Finding the biaxial strain in the (10-10) plane that gives ScAlIn2O6 (R3) a target minimum direct gap

We look for the biaxial strain in the (10-10) plane at which ScAlIn2O6 (R3) has a minimum direct gap of 2.66 eV, within 0.02 eV, and run TPSS calculations in VASP to find it. A prior relaxation with r2SCAN provides the crystal structures for these calculations. The data set contains runs at -1.2, 0, +1.2 and +2.4 % only.

We start at 0 % and obtain 2.71 eV. The value lies above the target. A single run cannot tell the direction, so we try +1.2 % next and obtain 2.63 eV. Between 0 % and +1.2 % the result passes the target of 2.66 eV, but both values stay outside the tolerance and no further setting is available. The best result is 2.63 eV, at +1.2 %. A straight line through the two results reaches the target at about +0.7 %.